### Which of the crystals that contain indium had the minimum optical phonon frequency we wanted

Here the task was to find, among 16 crystals that contain indium, a crystal with a minimum optical phonon frequency of 57.2 cm⁻¹ (tolerance 4.0 cm⁻¹). We worked through them one by one with PBEsol calculations in the unnamed code.

The table below gave the bulk modulus for every candidate, taken from earlier calculations.

\begin{tabular}{lrr}
\hline
candidate & structure & bulk modulus (GPa) \\
\hline
InI & Cmcm & 21.0 \\
InNi2Cu & P4/mmm & 165.8 \\
Al2In3P5 & I-4m2 & 74.5 \\
Ga2In4As3P3 & P3m1 & 63.7 \\
ZnInCuSe3 & Cm & 63.2 \\
InCu2Au & P-3m1 & 115.9 \\
In3SbAsP & P3m1 & 52.8 \\
YIn4N5 & C2/m & 173.1 \\
Ga2InAsN2 & P3m1 & 108.9 \\
ZnInAsSe & R3m & 57.6 \\
MgAlInO4 & R3m & 165.7 \\
InIrO4 & I4\_1md & 209.2 \\
BaIn2AuGe & I4mm & 58.3 \\
YV2InO8 & I-4 & 156.7 \\
Al2Ga2InAs5 & Imm2 & 67.3 \\
InCdAgSe3 & Cm & 52.8 \\
\hline
\end{tabular}

Earlier results for crystals that contain indium showed that those with a higher bulk modulus mostly had a higher minimum optical phonon frequency. We used that to guide the choice. Our first calculation was for YV2InO8 and gave a minimum optical phonon frequency of 130.7 cm⁻¹. Since the result was above the target, we moved to a lower bulk modulus and took In3SbAsP (52.8 GPa), which gave 32.8 cm⁻¹. A straight line through the last two results put the target at a bulk modulus of about 78.7 GPa. Of the crystals left, Al2In3P5 came nearest, with 74.5 GPa, and it gave 55.6 cm⁻¹. This was the crystal we wanted, so we stopped there.